Which of 10 crystals that contain oxygen has a maximum zone-centre phonon frequency without LO shift of 538.61 cm⁻¹, within 20.00 cm⁻¹? To find out, the maximum zone-centre phonon frequency without LO shift is calculated for one candidate at a time with SevenNet-l3i5+D3(BJ) in SevenNet 0.13.0.

Before the search begins, it helps to recall the mean nearest-neighbour distance of each candidate, which earlier calculations have already provided. These values are given in the following table.

| candidate | structure | mean nearest-neighbour distance (Å) |
|---|---|---|
| SnSiO4 | P2 | 1.7261 |
| BaZrSn2O7 | Imma | 2.1222 |
| SnSiO4 | Cmmm | 1.8376 |
| Mg2HfTiO6 | Pmm2 | 1.9274 |
| MgSn5O6 | Cm | 2.1398 |
| TiZn2GeO6 | R3 | 1.9143 |
| MgScGaO4 | R3m | 1.9763 |
| ZnSn3O4 | I4mm | 2.1071 |
| KCdCClO3 | P-6m2 | 1.8966 |
| ScGa2InO6 | R3 | 1.9783 |

Since earlier results for crystals that contain oxygen show that a larger mean nearest-neighbour distance mostly goes with a lower maximum zone-centre phonon frequency without LO shift, the mean nearest-neighbour distance of each candidate serves as a guide in choosing which one to try.

Taking MgSn5O6 first, we obtain 517.68 cm⁻¹. Since the value lies below the target, we turn to a crystal with a smaller mean nearest-neighbour distance, namely ZnSn3O4 with 2.1071 Å, and obtain 530.20 cm⁻¹. This crystal is therefore the one the search was looking for.